# Target lattice parameter a among crystals with the cubic perovskite structure

Task: find which of 13 crystals with the cubic perovskite structure has a lattice parameter a of 5.4677 Å, within 0.0600 Å. The lattice parameter a is calculated for one candidate at a time with PET-OMAD-S in UPET 0.3.1.

Known mean atomic mass for all candidates:

```
candidate  mean atomic mass (u)
CaZrO3                     35.9
MoPbO3                     70.2
CsCaF3                     46.0
KHgBr3                     95.9
RbHgBr3                   105.2
BaTaO3                     73.3
MgTlH3                     46.3
SrTaO3                     63.3
CsMgF3                     42.8
KCdF3                      41.7
CaSnO3                     41.4
CsSnBr3                    98.3
CsHgBr3                   114.6
```

The choice is guided by earlier results for crystals with the cubic perovskite structure: a higher mean atomic mass there mostly comes with a larger lattice parameter a.

1. Run 1: KCdF3, giving 4.3911 Å.
2. Next, with a higher mean atomic mass: BaTaO3 (73.3 u), giving 4.0747 Å.
3. BaTaO3 runs against the heuristic: its result lies further from the target. Other factors than mean atomic mass matter, so the search continues. To raise the result, RbHgBr3 is tried, with a higher mean atomic mass of 105.2 u. It gives 5.5095 Å.

The search stops here, since this crystal matches 5.4677 Å.